Among 11 films with (110) faces, we want the one that reaches an electron affinity of 2.82 eV, within 0.10 eV. We compute the electron affinity with PBE+D3(BJ) in CP2K, one crystal after another.

Here is the band gap for each candidate, taken from earlier calculations.

| candidate | crystal structure | film | band gap (eV) |
|---|---|---|---|
| LiCl(110) | rock salt | 9.0 Å | 4.992 |
| InAs(110) | zinc blende | 6.5 Å | 0.500 |
| SiC(110) | zinc blende | 7.7 Å, H-capped | 2.254 |
| AlAs(110) | zinc blende | 16.2 Å | 1.045 |
| CaHF(110) | half-Heusler | 11.5 Å | 4.352 |
| CuI(110) | zinc blende | 10.6 Å | 1.553 |
| KF(110) | rock salt | 3.8 Å | 4.788 |
| SiO2(110) | rutile | 14.8 Å | 3.755 |
| GeSn(110) | zinc blende | 8.6 Å, H-capped | 0.684 |
| Hg2TeSe(110) | Pmc2_1 | 11.6 Å | 0.395 |
| InP(110) | zinc blende | 10.5 Å | 1.091 |

Earlier results for films with (110) faces show that those with a larger band gap mostly have a smaller electron affinity. We use that to pick which candidate to try. We begin with GeSn(110) and get 3.80 eV. Since we're above the target, we try CuI(110), with its larger band gap of 1.553 eV. It gives 3.12 eV. A straight line through the last two results puts the target at a band gap of about 1.936 eV. Of the crystals left, SiC(110) comes nearest, at 2.254 eV, and gives 2.86 eV. So this is the crystal we are looking for, and we stop after three runs.